This entry determines, by calculations with PBE in GPAW, the biaxial strain in the (0001) plane that brings the density of Ca5As3H (P6_3/mcm) to 3.34 g/cm³ within 0.01 g/cm³. The available runs are limited to the settings -2, -1, 0, +1 and +2 %.

A first run at 0 % gives 3.39 g/cm³. The search has so far produced a value that is too high. Because stretching a crystal usually lowers its density, it proceeds to +1 %, where the result is 3.35 g/cm³. That result lies within the tolerance, and the search is complete.